This section describes how I searched for the biaxial strain in the (010) plane at which the minimum direct gap of Ta2O5 (Pmmn) equals 3.074 eV within 0.020 eV, with calculations at the PBE level in GPAW. Only 0, +0.75, +1.5 and +2.25 % can be used as settings.

A first run at 0 % results in 2.936 eV. The value from the first run, taken at an end of the range, was too low. The settings left to try all lie on the same side of it. Of these, +1.5 % is next, with a result of 3.108 eV. Because the results at 0 % and +1.5 % lie on either side of the target, I tried +0.75 % next. This gives 3.026 eV. The search ends without a setting inside the tolerance. Settings +0.75 % and +1.5 % are neighbours and bracket the target of 3.074 eV, yet both miss it. I report +1.5 % as the closest, giving 3.108 eV, and a linear interpolation between +0.75 % and +1.5 % places the target at roughly +1.19 %.

I summarize every run from this section in the following table, in the order in which it was made.

\begin{tabular}{lr}
\hline
strain (\%) & minimum direct gap (eV) \\
\hline
0 & 2.936 \\
1.5 & 3.108 \\
0.75 & 3.026 \\
\hline
\end{tabular}